## Finding the biaxial strain in the (100) plane that gives Ba2ZrTiO6 (P4/mmm) the wanted density

This search looks for the biaxial strain in the (100) plane that gives Ba2ZrTiO6 (P4/mmm) a density of 6.03 g/cm³, within 0.01 g/cm³. All runs use PET-OMat-S in UPET. The available settings are -0.5, 0, +0.5 and +1 %, and no others can be run.

We start at 0 % and get 5.99 g/cm³. The value so far is too low. Since stretching a crystal usually lowers its density, the next setting to try is −0.5 %, and it gives 6.03 g/cm³. The target of 6.03 g/cm³ is met within the tolerance, and the search ends here.